The search looks among 11 films that contain tin for one with an electron affinity of 3.98 eV ± 0.09 eV. Candidates are calculated one by one with PBE in CP2K. The table below lists the band gap of every candidate, taken from earlier calculations.

```
candidate,crystal structure,film,band gap (eV)
Ge3Sn(11-20),P3m1,"6.3 Å, H-capped",1.7
Si2Ge2SnC(010),Cm,3.7 Å,0.7
Ca3Sn2Br10(001),–,"11 Å, Sn at the surface",2.8
KSn2AsBr2(11-20),P-6m2,4.2 Å,1.2
Sr2TiSnO6(100),I4/m,5.7 Å,2.9
Si2Sn(11-20),P-3m1,"8.3 Å, H-capped",1.3
CdSnTe3(11-20),R3m,4.4 Å,1.1
TiSnS4(110),Imma,7.6 Å,0.6
PtSnSe4(110),Imma,10.9 Å,0.4
K2Sn2SbAs(11-20),P3m1,6.5 Å,0.5
ZnSnAsP(11-20),R3m,4.1 Å,1.2
```

Among films that contain tin, a larger band gap has mostly gone with a smaller electron affinity in earlier results, and the search uses this as a guide. The first candidate is Sr2TiSnO6(100), with an electron affinity of 2.53 eV. Too low. Next is Ge3Sn(11-20), whose band gap is smaller at 1.7 eV. Result: 3.38 eV. To bring the value up, KSn2AsBr2(11-20) is chosen for its smaller band gap of 1.2 eV. It yields 3.43 eV. Below target, so the search moves to Si2Ge2SnC(010), with a smaller band gap (0.7 eV), and obtains 3.94 eV. This is the crystal the search was looking for.